Screening crystals that contain tin by bulk modulus

Which of 12 crystals that contain tin has a bulk modulus of 107.89 GPa, to within 3.00 GPa? The bulk modulus is calculated with PBE+D3(BJ) in CP2K, one candidate at a time.

The table lists the formation energy for each candidate, taken from earlier calculations.

```
candidate,structure,formation energy (eV/atom)
MgCuSn,half-Heusler,-0.11
SnC,zinc blende,0.81
SnP,rock salt,-0.07
CdSnBiP,R3m,0.05
Sn3N4,P6_3/m,0.38
ZnSnN2,R3m,0.10
CdSnTeSe,Pmm2,-0.39
GeSnS4,I4_1/a,-0.39
Sn2SeS3,P3m1,-0.42
RbKSn2O3,R-3m,-1.43
Sn2P,I4_1/amd,0.02
AuSn,NiAs type,-0.14
```

Earlier results for crystals that contain tin show that those with a higher formation energy mostly have a higher bulk modulus. This guides the choice here, though the rule is drawn from crystals that contain tin only.

The first candidate is AuSn, with a bulk modulus of 84.36 GPa. That is too low, so next comes a crystal with a higher formation energy: Sn3N4, at 0.38 eV/atom. It gives 106.28 GPa. This crystal is the one sought. The search is complete after two runs.